The in-plane stress of ZrHf2TiN4 (Cm) is to reach 7.22 GPa within 0.80 GPa. The biaxial strain in the (001) plane needed is found by calculations with PET-OMat-S in UPET. Only the settings -1.6, -0.8, +0.8 and +1.6 % are available for runs.

At -1.6 %: -8.19 GPa. -0.8 % comes next, because the value is too low and more stretching needs more tensile stress. It yields -3.95 GPa. By a straight line through the last two runs, the target lies at about +1.31 %. Run at +1.6 %, the nearest available: 7.09 GPa. That matches 7.22 GPa within tolerance, and the search stops here, after three runs.